# A search among crystals of space group Cm for a given mean nearest-neighbour distance: progress report

This search covers 12 crystals of space group Cm. The aim is a mean nearest-neighbour distance of 2.28 Å, with a tolerance of 0.03 Å, and the mean nearest-neighbour distance is computed with MACE-MPA-0 in MACE for one candidate at a time. To guide the choice, the table gives the mean atomic mass of every candidate, which we already have.

```
candidate      mean atomic mass (u)
Zr2Nb3Si2N3                      56
Ta3W3C5                         105
Mg2Cd3O5                         47
Mg2CdO3                          35
Ga5BP3N3                         41
HfSi2Ge4SnO16                    37
Ta3AsP2                         113
ZnBeTeS                          59
Ta3Se3S                         116
Al2Ga3AsP4                       46
Mg3BeO4                          18
Ag2As2Te3S3                      84
```

Within crystals of space group Cm, earlier results link a higher mean atomic mass to a larger mean nearest-neighbour distance in most cases. This relation shapes the choice of candidates. The first candidate is Ga5BP3N3, and its mean nearest-neighbour distance comes out as 1.98 Å. The target lies higher, so we went to a crystal with a higher mean atomic mass: Ag2As2Te3S3, at 84 u, which gives 2.48 Å. Drawing a straight line through the last two results, we expect the target at a mean atomic mass of roughly 67 u. ZnBeTeS, with 59 u, is the nearest remaining candidate and gives 2.28 Å. That matches the target of 2.28 Å within the tolerance, and the search ends after three runs.